Tuning the minimum direct gap of Mg2SeS (P4/mmm) by adjusting the strain along [110] under uniaxial stress

The question here is at which strain along [110] under uniaxial stress the minimum direct gap of Mg2SeS (P4/mmm) reaches 2.861 eV, within 0.006 eV. We answer it with r2SCAN calculations in VASP. Only the settings -1.5, -0.75, 0, +0.75 and +1.5 % were available for the runs.

At -0.75 %, the starting point, the result is 2.921 eV.

Because the value lies above the target and the direction is not yet known, we add a run at +0.75 %. It yields 2.861 eV.

This is within the tolerance of the target, so the search ends here.